The task is to find, among 11 crystals of space group P4/mmm that contain molybdenum, a crystal whose maximum zone-centre phonon frequency without LO shift is 266 cm⁻¹ within 20 cm⁻¹. Each candidate is calculated in turn with SevenNet-0, using SevenNet. The following table lists the volume per atom of the candidates, as found in earlier calculations.

| candidate | volume per atom (Å³) |
|---|---|
| VMo7 | 15.6 |
| W3MoO12 | 14.4 |
| HfNbRu2Mo4 | 16.2 |
| Al5CuWMo | 14.8 |
| NbMoSi4 | 14.3 |
| MoTeO6 | 14.1 |
| NiMo | 13.3 |
| NbMo3 | 16.4 |
| TaMoC2 | 10.9 |
| TaMo7 | 16.2 |
| TaW2Mo | 16.5 |

Previous results for crystals of space group P4/mmm that contain molybdenum suggest that a larger volume per atom generally accompanies a lower maximum zone-centre phonon frequency without LO shift. The choice of candidate is guided by this.

Starting with MoTeO6, the calculation gives 805 cm⁻¹.

The result is above the target. The next candidate should have a larger volume per atom, and TaW2Mo, at 16.5 Å³, gives 176 cm⁻¹.

The result is below the target. The next candidate should have a smaller volume per atom, and HfNbRu2Mo4, at 16.2 Å³, gives 196 cm⁻¹.

Too low, so a smaller volume per atom is wanted. We take VMo7 (15.6 Å³), which yields 201 cm⁻¹.

Since the value is too low, we choose Al5CuWMo, with a smaller volume per atom of 14.8 Å³, and obtain 260 cm⁻¹.

This is the crystal that meets the target of 266 cm⁻¹, and we stop after five runs.